# Determination of the thickness of a film with (100) faces at which VReSi4 (C2/m) attains a target mean nearest-neighbour distance

The question addressed was at which thickness of a film with (100) faces the mean nearest-neighbour distance of VReSi4 (C2/m) attains 2.5247 Å, within 0.0005 Å. It was answered by PET-OMat-S calculations performed with UPET. Runs are available at 7.7, 11.5, 15.3 and 19.1 Å only.

Initially, 11.5 Å was used, and 2.5281 Å was obtained.

With the value above the target and only one run available, a second point was required. At 19.1 Å, 2.5344 Å was obtained.

The value moved away from the target with the last step. A run at 7.7 Å, on the opposite side, gave 2.5244 Å.

The target of 2.5247 Å is thus met within the tolerance, and the search is ended after three runs.

The complete sequence of runs is given in the following table.

\begin{tabular}{lr}
\hline
thickness (Å) & mean nearest-neighbour distance (Å) \\
\hline
11.5 & 2.5281 \\
19.1 & 2.5344 \\
7.7 & 2.5244 \\
\hline
\end{tabular}